Search over biaxial strain in the (10-10) plane for a given density in HfNb3N4 (P-6m2)

The aim is to find the biaxial strain in the (10-10) plane at which the density of HfNb3N4 (P-6m2) comes to 10.175 g/cm³, within 0.010 g/cm³, using PET-OMAD-S calculations in UPET. Calculations can be carried out only at the following settings: -2.25, -1.5, -0.75 and 0 %.

The search starts at 0 %, which gives 9.990 g/cm³. It is known that stretching a crystal usually lowers its density. With the current value too low, the search moves to -1.5 %, and the run returns 10.177 g/cm³. The search is complete, since this value is within the tolerance.